### Candidates among crystals that contain oxygen for a wanted mean nearest-neighbour distance

I looked for a mean nearest-neighbour distance of 1.8247 Å, within 0.0200 Å, among 11 crystals that contain oxygen. Each candidate was calculated in turn, using PET-OMat-S in UPET.

Each candidate's mean atomic mass was already available:

\begin{tabular}{lrr}
\hline
candidate & structure & mean atomic mass (u) \\
\hline
Pt2SiO4 & spinel & 69 \\
LaLuAl2O6 & I-42m & 46 \\
MnGa2PbO6 & P-6m2 & 50 \\
LaMnSbO & P4/nmm & 83 \\
KSn2BiO6 & P4/mmm & 58 \\
SnO2 & Pbcn & 50 \\
LiAlAs2O7 & C2 & 27 \\
MoO3 & ReO3 type & 36 \\
GeO2 & R32 & 35 \\
SrEuZrHfO6 & F-43m & 61 \\
SiGeN2O & Cc & 29 \\
\hline
\end{tabular}

Among crystals that contain oxygen, a higher mean atomic mass mostly goes with a larger mean nearest-neighbour distance. That guides the choice here.

The first candidate was MnGa2PbO6. Its mean nearest-neighbour distance came out at 2.0638 Å. The result was above the target. So I went to a lower mean atomic mass and chose MoO3 (36 u). That gave 1.9074 Å. Drawing a straight line through the last two points gives a mean atomic mass of roughly 29 u. SiGeN2O, at 29 u, is the nearest one left. It gave 1.7066 Å. A straight line through the two latest results hits the target at a mean atomic mass of about 33 u. The best match left is GeO2, at 35 u, and it gave 1.7606 Å. I stopped the search after four runs. We were aiming at 1.8247 Å, and the crystal did not turn up. From the results and the search rule, its mean atomic mass should be between 35 u and 36 u. There is no untried candidate in that range. The nearest result was for GeO2, at 1.7606 Å.